## Pressure and the effective hole mass of KH (rock salt)

The task is to find the pressure at which the effective hole mass of KH (rock salt) reaches 0.976 mₑ, within 0.010 mₑ. PBEsol calculations in VASP provide the answer. The setup permits calculations at 0, 1.5, 3 and 6 GPa and at no other settings.

We start at 6 GPa and obtain 0.798 mₑ. The search opens at the extreme end of the range, and the result there is too low. That leaves settings on one side only. We run 3 GPa next and obtain 0.903 mₑ. From the last two runs, a linear estimate gives about 0.9 GPa. The closest setting is 1.5 GPa, and it gives 0.978 mₑ. That result meets the tolerance, and the search ends after three runs.